Which of 13 crystals of space group R3 reaches a minimum direct gap of 0.971 eV, within 0.200 eV? Each candidate is calculated in turn with PBE in VASP 6.6.1.

Earlier calculations supply the volume per atom of the candidates, which the table below collects.

```
candidate   volume per atom (Å³)
Mg2TiSnO6                 11.113
MgZnSn2O6                 11.803
Al3GaO6                    9.076
LuScAlInO6                12.862
Li2NbPO6                   9.849
NaLiTa2S6                 20.632
KNaBi2O6                  16.679
Al2InP3                   22.541
LaFe2BiO6                 12.562
Zn2CdS3                   22.055
AlGa2As3                  23.692
LuSc2AlO6                 11.444
Ru8Si7Ge                  13.444
```

Earlier results for crystals of space group R3 show that those with a larger volume per atom mostly have a smaller minimum direct gap. The choice of candidate follows this rule.

The first candidate is MgZnSn2O6, with a minimum direct gap of 1.952 eV. Too high. Moving to a larger volume per atom, the next candidate is KNaBi2O6 (16.679 Å³), which gives 1.232 eV. Since the result is too high, NaLiTa2S6 is taken next, with its larger volume per atom of 20.632 Å³. It gives 1.083 eV. This is the crystal in question, and no further candidates need be examined.